In this section I look among 12 crystals of space group Cmcm for one whose maximum atomic spin moment is 1.9 μB, to within 0.2 μB. Each candidate was calculated in turn with PBE+U, using VASP. I begin with the volume per atom of the candidates, known from earlier calculations and given in the table below.

```
candidate   volume per atom (Å³)
MnReO3F2                    13.8
Na4GaFeO5                   13.2
La3CoSnO8                   15.2
Mn2NiBiO6                   13.2
La2EuZnNi3                  21.4
VWO3F2                      13.8
EuZn2In2Pd                  22.4
Sr2CaCr2O7                  12.4
Gd2Al9Rh3                   17.0
Eu2Ta2O7                    14.4
BaV2B2O7                    13.2
CoMoO3F2                    13.1
```

In earlier results for crystals of space group Cmcm, the volume per atom and the maximum atomic spin moment have mostly risen together, a larger volume per atom going with a larger maximum atomic spin moment. I follow this trend in picking the next candidate. I began with Gd2Al9Rh3, for which the maximum atomic spin moment comes out as 6.9 μB. As the value is too high, I went on to Sr2CaCr2O7, whose volume per atom of 12.4 Å³ is smaller. The calculation gives 2.0 μB. The search is over: this is the crystal that meets the target of 1.9 μB.